The question is: what biaxial strain in the (001) plane brings the volume per atom of SrTiO3 (cubic perovskite) to 12.09 Å³, to within 0.03 Å³? The calculations use PBEsol in Quantum ESPRESSO 7.5. Only the following settings can be used in a run: -1.6, -0.8, 0, +0.8 and +1.6 %.

We start at 0 %. The result is 11.80 Å³.

The next run uses +1.6 % and gives 12.07 Å³. This choice follows from two facts: the value so far is too low, and stretching a crystal usually gives it more volume. The value is close enough to the target of 12.09 Å³, so no further run is needed.